We determine the biaxial strain in the (001) plane at which the in-plane stress of Si3Ge2SnN8 (Pm) reaches 5.504 GPa within 0.600 GPa, using MACE-MPA-0 calculations in MACE. Calculations are available only at the following settings: -2.4, -1.2, +1.2 and +2.4 %.

An initial run at +1.2 % gives 3.126 GPa. The current value is too low. Since more stretching needs more tensile stress, the next run uses +2.4 % and gives 5.743 GPa. The target of 5.504 GPa is thus reached within tolerance after two runs. Interpolation between runs gives exactly 5.504 GPa at about +2.29 %.